At which pressure does the band gap of SnPbO2 (Cmc2_1) reach 2.151 eV, within 0.010 eV? We answer this with HSE06 calculations in VASP. The crystal structures were relaxed beforehand with rVV10. Runs can be carried out only at 0, 1.5, 3 and 4.5 GPa, with no intermediate settings.

At 0 GPa, the initial calculation yields 2.236 eV. The opening run at the edge of the range produced a value that is too high. With one side excluded, the search continues at 1.5 GPa, which yields 2.148 eV.

This lies within the tolerance, and the search ends after two runs. By interpolation, the setting for exactly 2.151 eV is about 1.45 GPa.